At what biaxial strain in the (001) plane does the maximum zone-centre phonon frequency without LO shift of InAlN2 (Cm) reach 751.0 cm⁻¹, within 1.0 cm⁻¹? Calculations with PBEsol in the unnamed plane-wave code answer this. Calculations can be done for -0.8, 0, +0.8 and +1.6 % and for no other setting.

The first run, at 0 %, gives 753.1 cm⁻¹.

The value is too high. One run cannot tell the direction. We try -0.8 % next and get 759.2 cm⁻¹.

The step went the wrong way. A run at +0.8 %, on the opposite side, gives 747.2 cm⁻¹.

The search ends without a match. The target, 751.0 cm⁻¹, lies between the results for 0 % and +0.8 %, and both miss the tolerance. Closest: 0 %, giving 753.1 cm⁻¹. Linear interpolation puts the target near +0.28 %.